# Searching over pressure for a target lattice parameter b in Ga3InSb4 (Amm2)

For Ga3InSb4 (Amm2), we look for the pressure that gives a lattice parameter b of 8.83 Å (within 0.01 Å). Calculations with PBE in the unnamed plane-wave code will tell us. The answer must come from the settings we can actually run. Those are 0, 1, 2 and 4 GPa, and only those.

First try: 4 GPa. This gives 8.72 Å.

Physics tells us that pressure usually shortens the lattice parameters. The value is too low, so we step to 2 GPa. The result is 8.83 Å. The result lies within the tolerance. The search is over after two runs.